Looking through crystals that contain calcium for the right band gap

To find which of 10 crystals that contain calcium has a band gap within 0.2 eV of 6.0 eV, I calculated the candidates in turn with LDA, using GPAW. All structures had been relaxed with PBE first, and I used them as they were.

Here are the candidates with their mean atomic mass, which I had beforehand:

| candidate | mean atomic mass (u) |
|---|---|
| CaTi2PbSO5 (Amm2) | 46 |
| CaCo2As2 (I4/mmm) | 62 |
| Ca2ZnSn (Amm2) | 66 |
| CaSnO3 (cubic perovskite) | 41 |
| Ca2MgF6 (P-3m1) | 24 |
| CaMnO3 (I4/mcm) | 29 |
| Ca2InAuO4 (P4/mmm) | 57 |
| SrCaTi2O6 (I4mm) | 32 |
| SrCaZrHfO6 (I-4) | 49 |
| CaLiGaF6 (P-31c) | 26 |

From what we already know about crystals that contain calcium, a smaller band gap usually comes with a higher mean atomic mass. That guided the next pick. For Ca2InAuO4, my first calculation, I got 0.0 eV. That was too low. I tried CaLiGaF6 next, with a mean atomic mass of 26 u, which is lower, and found 6.1 eV. That makes this the crystal I was after, matching 6.0 eV closely enough.